# The density of crystals of space group P-3m1 that contain oxygen and the choice of a suitable crystal

Using PBEsol in VASP, the density is calculated for one candidate after another, in order to find which of 10 crystals of space group P-3m1 that contain oxygen reaches 5.266 g/cm³ within 0.200 g/cm³. The candidates are listed below together with their known mean atomic mass.

```
candidate	mean atomic mass (u)
BaMoP2O8	35.27
YScAl2O6	28.38
Ba3CaTa2O9	63.86
Li2CrO2	19.57
V4Al2CO	35.72
Ga2InBiO6	55.92
AlGaCu2O4	35.97
ScAl3O6	22.19
Zr2HfO6	50.77
ScAu2BiO4	88.98
```

Since earlier results for crystals of space group P-3m1 that contain oxygen show that a higher mean atomic mass mostly accompanies a higher density, this relation serves as a guide in choosing among the candidates. The first crystal calculated is AlGaCu2O4, with a result of 5.726 g/cm³. The result lies above the target. The next choice is therefore YScAl2O6, whose mean atomic mass of 28.38 u is lower. Its result is 4.286 g/cm³. The last two results suggest, by a linear estimate, a mean atomic mass of about 33.55 u. BaMoP2O8 is closest among those left, at 35.27 u. It yields 4.040 g/cm³. Against the rule of thumb, the result for BaMoP2O8 lies further from the target. Evidently the mean atomic mass does not account for everything, and the search goes on. As the value falls short of the target, the next candidate should have a higher mean atomic mass. This is V4Al2CO, at 35.72 u, which gives 5.170 g/cm³. This crystal therefore satisfies the condition, and the search ends after four runs.